At which biaxial strain in the (001) plane does the in-plane stress of Si5Sn2Pb (Cmm2) come to 1.0 GPa, within 0.2 GPa? This is answered with PBEsol in VASP. Values can be obtained at -2, -1, +1 and +2 %, but not in between.

A first run is made at -2 %. The result is -2.1 GPa. So far the value is too low. It is known that more stretching needs more tensile stress. The search therefore moves to +1 %, which gives 1.0 GPa. This lies close enough to the target of 1.0 GPa. The search stops after two runs.